Calculations with SevenNet-l3i5 in SevenNet 0.13.0 were used to find the share of Bi replaced by Ga that brings the lattice parameter a of AlBi3O6 (R3) to 5.50 Å within 0.04 Å. Calculations are available only at 0, 33.3, 83.3 and 100 %.

The search starts at 100 %, with a result of 5.00 Å. An end setting was used first and its value is too low. Only one side is left to search, and 33.3 % comes next, with 5.49 Å. The deviation from the target of 5.50 Å is within the tolerance, and the search ends after two runs.